For AlN (wurtzite), we search for the share of N replaced by As that gives a volume per atom of 23.0 Å³, within 0.6 Å³, using r2SCAN as implemented in VASP. We compute this quantity only at 0, 16.7, 66.7, 83.3 and 100 %.

The search begins at 83.3 %, which yields 20.1 Å³. Being too low, this result needs a second run to indicate the direction. At 100 %, we obtain 22.9 Å³. This result lies within the tolerance, and the search ends.